**Pressure needed to reach a target mean nearest-neighbour distance in Zr2WMoS8 (P3m1)**

For Zr2WMoS8 (P3m1), the question is which pressure gives a mean nearest-neighbour distance of 2.4793 Å, within 0.0007 Å. Calculations with PBE+D3(BJ), run in VASP, are used to answer it. The data set covers the settings 0, 1, 2 and 3 GPa and no others.

The search starts at 0 GPa, and the value there is 2.4840 Å. The value so far is too high. Since pressure usually brings the atoms closer together, the next setting to try is 2 GPa, which gives 2.4744 Å. From the last two runs, a linear estimate places the target at roughly 1.0 GPa. The next run is at 1 GPa, the closest available setting, and yields 2.4790 Å. This is within the tolerance, so the search ends here.